### Crystals that contain silver with a desired mean nearest-neighbour distance

This search identifies, among 12 crystals that contain silver, a crystal whose mean nearest-neighbour distance equals 2.518 Å within 0.020 Å, calculating one candidate at a time (PBEsol, SIESTA).

Known values of mean atomic mass for all candidates are given below.

| candidate | structure | mean atomic mass (u) |
|---|---|---|
| In4Ni5Cu2Ag2Pd3 | Cm | 88 |
| Na2AgF4 | Cmmm | 33 |
| NiCu4Ag | Cm | 70 |
| AgTeSe2 | I4/mmm | 98 |
| Cu4Ag2AuSn | P3m1 | 98 |
| CdCuAg | Imma | 95 |
| Ag4TeSe5 | I4/m | 95 |
| AlAg | CsCl type | 67 |
| MgTiTlAg | F-43m | 96 |
| InAgSn | Cm | 114 |
| Ag3SbTe4 | Pm-3m | 119 |
| Mg2GaAgS4 | Pmn2_1 | 44 |

Earlier results show that crystals that contain silver with a higher mean atomic mass mostly have a larger mean nearest-neighbour distance. The selection follows this trend. The first candidate, Cu4Ag2AuSn, gives 2.593 Å. To lower the result, the next candidate has a lower mean atomic mass: In4Ni5Cu2Ag2Pd3 at 88 u, yielding 2.617 Å. Contrary to the rule of thumb, In4Ni5Cu2Ag2Pd3 moved the result away from the target. The mean atomic mass alone does not decide, and the search goes on. To lower the result, the next candidate has a lower mean atomic mass: NiCu4Ag at 70 u, yielding 2.512 Å. This crystal fulfils the requirement, and the search is complete after three runs.